The task is to find, among 9 crystals that contain nitrogen, a crystal with a mean nearest-neighbour distance of 2.329 Å, to within 0.020 Å. Each candidate is calculated separately with PBE in VASP 6.6.1. The mean atomic mass of every candidate is known beforehand and is shown below.

```
candidate          mean atomic mass (u)
Zr3HfC2N2 (Cmmm)                     63
AlCuNCl (P3m1)                       35
Ga5As2P2N (R3m)                      57
Ga3AsN2 (Imm2)                       52
Tl3SeS2N (Cm)                       110
Al3Ga2BN6 (P31m)                     26
B3AsN2 (Imm2)                        23
ScCu2IN2 (I-4m2)                     54
Hf3Ti2NbN6 (Amm2)                    67
```

Earlier results for crystals that contain nitrogen show that those with a higher mean atomic mass mostly have a larger mean nearest-neighbour distance. We use this to guide the choice. The search opens with Zr3HfC2N2, whose mean nearest-neighbour distance turns out to be 2.307 Å. The result falls short of the target. So we look for a higher mean atomic mass and take Hf3Ti2NbN6, with 67 u. Its result is 2.195 Å. With Hf3Ti2NbN6 we moved away from the target, not toward it. The mean atomic mass is a guide, not a rule, so the search continues. We are below the target, so the next crystal should have a higher mean atomic mass. Tl3SeS2N fits, with 110 u, and gives 2.338 Å. We are now within the tolerance, so this is the crystal the search was meant to find.